Runs in GPAW 26.7.0 with HSE06@PBE are used to find the biaxial strain in the (001) plane at which the minimum direct gap of MgGa2O4 (spinel) comes to 4.735 eV, to within 0.005 eV. The structures used here were relaxed in advance at the PBE level. Runs are possible only at -2, -1, 0, +1 and +2 %.

At 0 %, the first calculation gives 4.699 eV. That is too low, and one run does not show which way to go. A second run at -2 % gives 4.749 eV. A straight line through the last two runs reaches the target at about -1.4 %. The nearest available setting, -1 %, gives 4.726 eV. No available setting reaches 4.735 eV within the tolerance. The target sits between the neighbouring settings -2 % and -1 %, and a straight line between their results meets it at about -1.4 %. The nearer of the two is -1 %, which gives 4.726 eV.